Biaxial strain in its plane required for a specified mean nearest-neighbour distance in TaWTe4 (single layer)

Objective: find the biaxial strain in its plane at which the mean nearest-neighbour distance of TaWTe4 (single layer) reaches 2.7386 Å, within 0.0010 Å. Method: PBEsol calculations in Quantum ESPRESSO. Calculations can be carried out for -1.5, 0, +1.5 and +3 % only, and at no other setting.

The search starts at 0 %, which gives 2.7366 Å. The current value is too low. Since stretching a crystal usually moves its atoms apart, the next run uses +3 %. It gives 2.7493 Å. With the target between the results at 0 % and +3 %, the intermediate setting +1.5 % is run next and gives 2.7423 Å. The results for the adjacent settings 0 % and +1.5 % enclose 2.7386 Å, yet each lies outside the tolerance. The closest result belongs to 0 % and amounts to 2.7366 Å. Joining the two results by a straight line gives an estimate of about +0.5 % for the target.